Here we want to know what thickness of a film with (110) faces brings the minimum direct gap of CdO (zinc blende) to 0.30 eV, within a tolerance of 0.03 eV. Each step is a calculation with PBE using GPAW. The structures used here were relaxed beforehand with a different method, LDA. For this question, the allowed settings are 3.5, 7.1, 10.6 and 14.2 Å. A run at any other setting is not possible.

Our first try is at 10.6 Å, and it gives 0.41 eV. Since the result is too high and a single run cannot show the direction, we try 7.1 Å next, which gives 0.60 eV. The last step went the wrong way, so the next run is on the other side, at 14.2 Å. It gives 0.30 eV. We are now within the tolerance, which ends the search after three runs.